The question was at which strain along [100] under uniaxial stress the mean nearest-neighbour distance of Ti2TaVSi4 (Pmmm) reached 2.5476 Å, within 0.0008 Å. We answered it with PBEsol calculations in Quantum ESPRESSO 7.5. The available settings were -1.2, 0, +1.2 and +2.4 %. No others could be used.

We started at 0 %. The result was 2.5360 Å.

The current value was too low. The next step followed from the fact that stretching a crystal usually moves its atoms apart. We chose +1.2 %. It gave 2.5413 Å.

A linear estimate put the target at about +2.6 %. The next run used +2.4 %, the nearest setting. Result: 2.5478 Å.

That met the tolerance. The search was over after three runs.